Among 10 crystals of two elements, I looked for one with a transverse speed of sound of 2.06 km/s, within 0.20 km/s. I calculated the transverse speed of sound with r2SCAN in the unnamed plane-wave code, one candidate at a time.

Each candidate's mean nearest-neighbour distance is known from earlier calculations and is given in the following table.

| candidate | structure | mean nearest-neighbour distance (Å) |
|---|---|---|
| TiAs | rock salt | 2.586 |
| LiPt8 | I4/mmm | 2.699 |
| SiGe | wurtzite | 2.396 |
| YPb3 | Cu3Au type | 3.437 |
| SiC7 | P3m1 | 1.578 |
| CoGe | CsCl type | 2.508 |
| NbAs | NiAs type | 2.640 |
| GaSb | zinc blende | 2.655 |
| Ge3C5 | P-43m | 1.777 |
| CdP4 | P2_1/c | 2.276 |

In my earlier results for crystals of two elements, those with a larger mean nearest-neighbour distance mostly have a lower transverse speed of sound. I used this to guide the choice, but only within crystals of two elements.

I calculated Ge3C5 first. The result was 5.84 km/s. That is too high, so I moved to a crystal with a larger mean nearest-neighbour distance: CoGe, at 2.508 Å. It gave 2.05 km/s. Since this result is within the tolerance, I stopped here. This is the crystal the search was for.